The biaxial strain in the (001) plane at which Zr2HfNb2N5 (Immm) attains a chosen mean nearest-neighbour distance

Using VASP with PBEsol, we looked for the biaxial strain in the (001) plane at which Zr2HfNb2N5 (Immm) attains a mean nearest-neighbour distance of 2.225 Å, accepting results within 0.001 Å. Runs are available at 0, +1, +2 and +3 % and at no other settings.

The first run, at 0 %, gives 2.214 Å. The value so far is too low. Since stretching a crystal usually moves its atoms apart, the next run moved to +2 %, which gave 2.222 Å. The linear estimate based on the last two runs is about +2.8 %. Running at +3 %, the nearest setting on offer, gives 2.225 Å. This is within the tolerance of the target value, so the search ends here after three runs.

All of the runs described above are summarised in the following table, in chronological order.

| strain (%) | mean nearest-neighbour distance (Å) |
|---|---|
| 0 | 2.214 |
| 2 | 2.222 |
| 3 | 2.225 |